**Biaxial strain in the (010) plane and the in-plane stress of Pb2TeSe (Pm)**

Calculations with PBE in CP2K are used to locate the biaxial strain in the (010) plane at which the in-plane stress of Pb2TeSe (Pm) equals −2.8 GPa to within 0.2 GPa. Runs are available only at -3, -1.5, +1.5 and +3 %.

We begin at +3 % and obtain 1.5 GPa. The result so far is too high. Since more stretching needs more tensile stress, the next run uses −1.5 %, which gives −1.2 GPa.

From the last two runs, a straight line places the target at roughly −4.2 %, so the nearest available setting, −3 %, is run next and gives −2.7 GPa. The result matches the target of −2.8 GPa within the tolerance, so the search stops after three runs.